**Finding the biaxial strain in its plane that gives Sb2TeSe2 (single layer) a target maximum zone-centre phonon frequency without LO shift**

For Sb2TeSe2 (single layer), we look for the biaxial strain in its plane giving a maximum zone-centre phonon frequency without LO shift of 180.3 cm⁻¹, accepting results within 1.0 cm⁻¹. The calculations use SevenNet-0 in SevenNet 0.13.0. No intermediate settings are available, as runs are limited to -3, -1.5, 0, +1.5 and +3 %.

We start at 0 %, which gives 173.8 cm⁻¹. Since the value is too low and one run gives no sense of direction, +3 % is tried next. The result is 159.9 cm⁻¹.

A straight line through the last two runs reaches the target at about -1.4 %. The nearest available setting is -1.5 %, which gives 180.3 cm⁻¹. That is within the tolerance of the target value, and no further runs are needed.

The following table records each of the runs in turn, from first to last.

```
strain (%),"max. phonon at Γ, no LO shift (cm⁻¹)"
0,173.8
3,159.9
-1.5,180.3
```